The density of AlN (wurtzite) depends on the share of Al replaced by B. Using PBEsol in VASP 6.6.1, we search for the setting that brings it to 3.25 g/cm³, within 0.01 g/cm³. Only the settings 0, 25, 50, 75 and 100 % can be used in the calculations.

At 50 %, the calculation yields 3.37 g/cm³.

Too high so far. To find out which way the value moves, we try 100 % and obtain 3.50 g/cm³.

The last two runs suggest, by a linear estimate, a setting of about 4 %. The closest one available is 0 %, and it yields 3.25 g/cm³.

With this value the target of 3.25 g/cm³ is met within the tolerance, and the search is finished.